The pressure is sought at which the lattice parameter a of YS (rock salt) comes to 5.3758 Å, to within 0.0050 Å. Runs use WC with Quantum ESPRESSO. Calculations are available only at 0, 1.5, 3, 4.5 and 6 GPa.

First run: 3 GPa, giving 5.4212 Å. The value so far is too high. Since pressure usually shortens the lattice parameters, the next run uses 4.5 GPa, which gives 5.3985 Å. Drawing a straight line through the last two runs puts the target near 6.0 GPa. The closest available setting is 6 GPa, which gives 5.3770 Å. The result meets the target of 5.3758 Å within the tolerance. The search is complete.